Search over biaxial strain in the (0001) plane for a target band gap in MgZnO2 (R3m)

At what biaxial strain in the (0001) plane does the band gap of MgZnO2 (R3m) come to 1.595 eV, within 0.004 eV? To answer this, we carried out PBE calculations with FLEUR. Only the settings 0, +1, +2 and +3 % are accessible in these calculations.

At 0 %, the first calculation yields 1.648 eV. Because the first run was made at an extreme setting and its value came out too high, the search can move in one direction only. With +1 %, the result is 1.625 eV. A straight line through the last two runs reaches the target at about +2.3 %. The nearest available setting is +2 %, which gives 1.597 eV. This is within the tolerance of the target, and the search ends here.